At which pressure does the density of CrCuIN (R3m) reach 6.18 g/cm³, within 0.02 g/cm³? This section answers the question with rev-vdW-DF2 calculations in VASP. You may choose only among 0, 1, 2 and 4 GPa, since no other settings can be run.

The search begins with a run at 0 GPa, which gives 6.06 g/cm³.

We know that pressure raises the density. With the current value too low, this points to 1 GPa as the next setting, which gives 6.19 g/cm³.

With this result close enough to 6.18 g/cm³, the search ends after two runs.

An interpolation between the runs places the exact value of 6.18 g/cm³ near 0.92 GPa.